The search concerns Al2Ru (CdI2 type): which thickness of a film with (10-10) faces gives a work function of 4.392 eV, within 0.006 eV? It is carried out with PBE in VASP. The crystal structures had been relaxed with a different method, PBEsol, before these calculations. No settings other than 4.9, 9.9, 14.8 and 19.8 Å are available for runs.

The first run is made at 9.9 Å. Result: 4.282 eV. This is too low. With one run, the direction is not yet known, so a second run is made at 14.8 Å, giving 4.270 eV. The step went the wrong way, so 4.9 Å, on the other side, is tried next. It gives 4.392 eV. This is within the tolerance of the target, and the search ends.